Goal: the biaxial strain in the (0001) plane at which the band gap of Ga4In4Se7S (P3m1) reaches 0.985 eV, within 0.030 eV. Calculations use HSE06@PBE in GPAW 26.7.0. Relaxation of the structures preceded these runs and used r2SCAN+D3(BJ). Calculations can be done for -1.5, -0.75, 0, +0.75 and +1.5 % and for no other settings.

Run 1, at +1.5 %: 0.893 eV.

Run one was at an extreme setting. The value was below the target. Only one direction is left to search. +0.75 % was tried next. Result: 1.041 eV. No setting reaches the target of 0.985 eV. The neighbouring settings +0.75 % and +1.5 % give results on either side of it. Neither result is within the tolerance. The closer one is +0.75 %, with 1.041 eV. A straight line between the two results reaches the target at about +1.03 %.